This section searches 12 crystals of three elements for a Debye temperature of 554.0 K ± 10.0 K. Calculations use GAM in VASP, one candidate at a time.

The volume per atom of each candidate is known from earlier calculations:

<table>
<tr><th>candidate</th><th>structure</th><th>volume per atom (Å³)</th></tr>
<tr><td>IrGeP</td><td>Pmn2_1</td><td>16.032</td></tr>
<tr><td>NiPt2Sn</td><td>P4/mmm</td><td>15.609</td></tr>
<tr><td>TaAl3Ni2</td><td>P4/mmm</td><td>13.474</td></tr>
<tr><td>SrIrAs</td><td>P6_3/mmc</td><td>24.202</td></tr>
<tr><td>Be3CuS4</td><td>P-43m</td><td>15.829</td></tr>
<tr><td>SrRhAs</td><td>P6_3/mmc</td><td>24.241</td></tr>
<tr><td>Mg4Se3S</td><td>P-43m</td><td>26.269</td></tr>
<tr><td>Al2CoNi</td><td>Heusler</td><td>11.873</td></tr>
<tr><td>Mg6Se5S</td><td>C2/m</td><td>20.907</td></tr>
<tr><td>SrCa2Te3</td><td>P-3m1</td><td>36.164</td></tr>
<tr><td>SrCa2Se3</td><td>P-3m1</td><td>29.146</td></tr>
<tr><td>SrCa2S3</td><td>P-3m1</td><td>25.166</td></tr>
</table>

For crystals of three elements, earlier results indicate that the Debye temperature is mostly lower where the volume per atom is larger. Candidates are selected accordingly. First calculated: SrRhAs, with a Debye temperature of 228.0 K. Too low. Next candidate with a smaller volume per atom: Al2CoNi (11.873 Å³), result 583.0 K. Linear estimate from the last two results: volume per atom ≈ 12.883 Å³. Nearest remaining candidate: TaAl3Ni2 (13.474 Å³), result 485.3 K. Status: no match. Expected volume per atom range, from the results so far and the search rule: 11.873 Å³ to 13.474 Å³. Untried candidates in that range: none. Closest result: Al2CoNi, with 583.0 K.